I wanted to know at which share of Ge replaced by Sn the volume per atom of La2Zn6Ge3 (P-62m) reaches 20.0 Å³, within 0.2 Å³. I answered this with calculations using PBEsol in VASP. My runs can be set up at 0, 33.3, 66.7 and 100 % and nowhere else.

I started at 100 %, which gives 21.2 Å³. My first run used a setting at one end of the range, and its value came out too high. That leaves only the settings on one side, so I ran 33.3 % next. It gives 19.5 Å³. A straight line through the last two runs reaches the target at about 53 %. The nearest setting available is 66.7 %, which gives 20.4 Å³. The target of 20.0 Å³ lies between the results for 33.3 % and 66.7 %, two neighbouring settings, but neither result is within the tolerance. The closer of the two is 66.7 %, with 20.4 Å³. A straight line between the two results reaches 20.0 Å³ at about 52 %.